Which of these 12 crystals that contain tantalum has a transverse speed of sound of 1.517 km/s, to within 0.040 km/s? We find out by calculating candidates one after another with SevenNet-l3i5 in SevenNet 0.13.0.

For each candidate, the mean nearest-neighbour distance from earlier calculations is listed below.

```
candidate,structure,mean nearest-neighbour distance (Å)
Ti2TaVC4,C2/m,2.139
TiTaW2Si4,Pmm2,2.586
ScTaO4,Pnc2,1.963
NaLiTa2O6,R32,2.041
Ta2W2Si7Ge,Imm2,2.659
Ti3Ta3Al2C4,P3m1,2.269
TaNb5Al4Mo6,C2,2.615
LiTa2AgO6,R3,2.016
NaTaAs2,R-3m,2.746
TaVCo6,P-6m2,2.477
TaCo2Cu,P4/mmm,2.551
Ta2NbC3,P3,2.163
```

Earlier work on crystals that contain tantalum gives a useful rule of thumb: larger mean nearest-neighbour distance, mostly lower transverse speed of sound. That is what steers the next pick.

We start with Ta2W2Si7Ge. Its transverse speed of sound is 3.101 km/s. Too high. Next is NaTaAs2, whose mean nearest-neighbour distance is larger at 2.746 Å, and it gives 1.539 km/s. So this is the one, and the search ends here.